At what share of La replaced by Y does the volume per atom of LaTeO (Cmce) reach 21.9 Å³, to within 0.1 Å³? We answer this with SevenNet-0 calculations in SevenNet. Since calculations could be done at 0, 25, 50, 75 and 100 % only, the question must be answered among these values.

A first calculation at 0 % yields 24.0 Å³.

The first run used a setting at the end of the available range, and its result was too high. Only settings on one side therefore remain, and the next to try is 25 %, which gives 23.3 Å³.

Drawing a straight line through the last two results, we expect the target near 75 %. We therefore run at 75 %, the closest available setting, and obtain 21.9 Å³.

Since this is within the tolerance of the target value, the search is complete after three runs.

For reference, the table below gathers all the runs, in the order in which they were made.

```
share replaced (%)  volume per atom (Å³)
0                                   24.0
25                                  23.3
75                                  21.9
```